The question is at which share of O replaced by S the formation energy of CaZnO2 (Pmmn) reaches -2.183 eV/atom, within 0.040 eV/atom. I answered it with PBEsol calculations in VASP 6.6.1. Only 0, 25, 50, 75 and 100 % are available as settings for the runs, so intermediate values can't be checked directly.

Starting at 50 %, the result is -1.564 eV/atom.

Too high. With only one point it isn't clear which way to move, so I tried 0 % next and got -2.197 eV/atom. This one is inside the tolerance, which ends the search.